This section determines the pressure for which NaLuTi2O6 (Amm2) has a band gap of 2.41 eV, with a tolerance of 0.01 eV. The calculations were done with VASP 6.6.1 at the PBE level. Only the settings 0, 2.5, 5 and 7.5 GPa can be run.

A first calculation at 0 GPa yields 2.49 eV.

The first run used a setting at one end of the range, and its result was too high. Only settings on one side of it remain, so 5 GPa is run next. It gives 2.41 eV.

The deviation from the target is within the tolerance, which ends the search.